This search looks for the pressure at which the volume per atom of HfWSe5 (I4mm) comes to 37.2 Å³, within 0.2 Å³. Each run uses PBE in VASP 6.6.1. Only the values 0, 1, 2 and 3 GPa can be sampled in the calculations.

The starting point is 0 GPa. It gives 40.7 Å³.
The last value was too high. It is known that pressure lowers the volume per atom. This points to 1 GPa as the next setting. The run gave 39.7 Å³.
A straight line through the last two runs reaches the target at about 3.5 GPa. The nearest available setting is 3 GPa, which gives 37.3 Å³.
This meets the target of 37.2 Å³ within the tolerance. The search ends.

The following table gives all runs above, in the sequence in which they were made.

| pressure (GPa) | volume per atom (Å³) |
|---|---|
| 0 | 40.7 |
| 1 | 39.7 |
| 3 | 37.3 |